The aim is to find which of 16 crystals that contain tellurium has a minimum direct gap of 1.5 eV, to within 0.1 eV. The minimum direct gap is calculated with rSCAN in VASP 6.6.1, one candidate at a time. Each structure had first been relaxed with PBE. Each candidate is listed below together with its mean atomic mass, which is already known.

```
candidate    structure  mean atomic mass (u)
Sc2TeO2         I4/mmm                 49.90
Mn2InAgTe4       I-42m                105.37
MgBeTe4         P2_1/c                 90.62
GeSnTeS             Cm                 87.75
MgZnTe2          P-4m2                 86.22
HgZnTe2          P-4m2                130.29
ZnSn2Te2Se        P3m1                106.16
Ge2Bi2Te5           Cm                133.47
Zn3PbTeSe2S         Pm                 90.12
ZnCdTeSe           R3m                 96.09
Ba2Te3          I4_1md                131.49
LiMn2InTe4       I-42m                 92.75
Ge3Sn2Te5         C2/m                109.33
WMoTeO9           Amm2                 45.95
CdPbTe2         Pmn2_1                143.70
MgZn3TeSe2S         Pm                 67.26
```

For crystals that contain tellurium, previous results indicate that the mean atomic mass and the minimum direct gap tend to move in opposite directions, a higher mean atomic mass mostly accompanying a smaller minimum direct gap. The next candidate is chosen with this in mind.

For MgZn3TeSe2S, the first candidate, the minimum direct gap comes out at 1.0 eV.

The result is below the target, which points to a crystal with a lower mean atomic mass. WMoTeO9, whose mean atomic mass is 45.95 u, gives 1.5 eV.

Being within the tolerance, this crystal satisfies the search, and no further candidates are examined.